Finding a crystal with a specified degree of spin polarisation near the Fermi level among crystals that contain aluminium

Among 8 crystals that contain aluminium, we seek one with a degree of spin polarisation near the Fermi level of 89.77 % within 2.00 %. The calculations use PBE as implemented in FLEUR, one candidate at a time. Structural relaxation preceded these calculations and used LDA.

We list the candidates together with their known mean atomic masses.

| candidate | mean atomic mass (u) |
|---|---|
| SmAlGe (I4_1md) | 83.3 |
| MnAl (CsCl type) | 41.0 |
| Mn2Al2SnPb (P4mm) | 81.6 |
| MnCrAl2 (Heusler) | 40.2 |
| Mn2Al2GePb (P4mm) | 73.9 |
| MnAl2Ni (P4/mmm) | 41.9 |
| PrAlGe (I4_1md) | 80.2 |
| AlCo2Mo (Heusler) | 60.2 |

Earlier results for crystals that contain aluminium show that a higher mean atomic mass mostly goes with a higher degree of spin polarisation near the Fermi level. This trend guides the choice of candidates.

1. Mn2Al2GePb is calculated first. The result is 64.65 %.
2. Since the value is below the target, we try SmAlGe, with a higher mean atomic mass of 83.3 u. This gives 90.41 %.

This crystal is therefore the one sought, and the search ends.